The aim here is to find the thickness of a film with (001) faces at which YSc2N3 (Cmcm) has a band gap of 1.046 eV, give or take 0.030 eV. Each run uses r2SCAN in the unnamed plane-wave code. The available settings are limited to 4.7, 7, 9.3 and 11.7 Å.

The first run, at 9.3 Å, gives 0.630 eV. The result falls short of the target. To see which way to go, a second run at 7 Å follows, giving 0.764 eV. Since the last step helped but fell short, we continue to 4.7 Å. The result is 1.054 eV. That is within tolerance of the target, so the search stops here after three runs.

The table that follows gathers the runs described above, listed in the order they were made.

| thickness (Å) | band gap (eV) |
|---|---|
| 9.3 | 0.630 |
| 7 | 0.764 |
| 4.7 | 1.054 |